For WSe2 (P6_3/mmc), I searched for the biaxial strain in the (0001) plane that gives a maximum zone-centre phonon frequency without LO shift of 296.8 cm⁻¹ within 0.8 cm⁻¹, using calculations with PBE+D3(BJ) in VASP. Runs were possible only at -3, -1.5, 0, +1.5 and +3 %, so I had to choose from these values.

I started at −1.5 % and got 309.2 cm⁻¹. The first result was too high. To see which direction would bring it down, I also calculated at +1.5 % and got 301.3 cm⁻¹. I drew a straight line through my last two results, which crosses the target near +3.2 %. The nearest setting available was +3 %, giving 296.6 cm⁻¹. Because this result is within the tolerance of the target, I did not need any further runs.